A target mean nearest-neighbour distance among crystals that contain lutetium

There are 12 candidates, all crystals that contain lutetium. The goal is a mean nearest-neighbour distance of 2.104 Å, with a tolerance of 0.050 Å. Calculations use LDA in GPAW, one crystal at a time. The mean atomic mass of all candidates is already at hand:

| candidate | mean atomic mass (u) |
|---|---|
| LuZnAgP2 (P3m1) | 82.03 |
| Lu2Mg3Sc (P-3m1) | 77.97 |
| LuAl2 (cubic Laves) | 76.31 |
| LuPO4 (I4_1/amd) | 44.99 |
| LuScGaAu (F-43m) | 121.65 |
| LuHg (CsCl type) | 187.78 |
| LaLuSc2O6 (P-3m1) | 49.98 |
| LuScAl2O6 (I-42m) | 36.99 |
| LuCo3B2 (P6/mmm) | 62.23 |
| RbLuCd6 (C2/m) | 116.86 |
| LuAlO3 (R3c) | 49.99 |
| LuF3 (P-3m1) | 57.99 |

Among crystals that contain lutetium, a higher mean atomic mass mostly goes with a larger mean nearest-neighbour distance. Earlier results show this. The choice of candidate follows it.

First up: LuZnAgP2, with a calculated mean nearest-neighbour distance of 2.499 Å. The value lies above the target. A candidate with a lower mean atomic mass is needed. LaLuSc2O6, at 49.98 u, gives 2.077 Å. This is the crystal sought. The search ends.